Determination of the biaxial strain in the (100) plane required for a given mean nearest-neighbour distance of Zr3Ti2N5 (C2/m)

For Zr3Ti2N5 (C2/m), the biaxial strain in the (100) plane is sought at which the mean nearest-neighbour distance equals 2.13 Å within a tolerance of 0.01 Å. The calculations use SevenNet-0 in SevenNet. At settings other than -4.5, -3, -1.5 and 0 %, no runs could be done.

Starting at 0 %, one obtains 2.19 Å.

It is known that stretching a crystal usually moves its atoms apart. With the current value too high, the search therefore moves to -1.5 %, where the result is 2.18 Å.

The last step went in the right direction but not far enough. The next run is at -4.5 %, further along, and gives 2.13 Å.

This lies within the tolerance, and the search ends after three runs.

The runs described above are listed below in the order in which they were carried out.

```
strain (%)  mean nearest-neighbour distance (Å)
0                                          2.19
-1.5                                       2.18
-4.5                                       2.13
```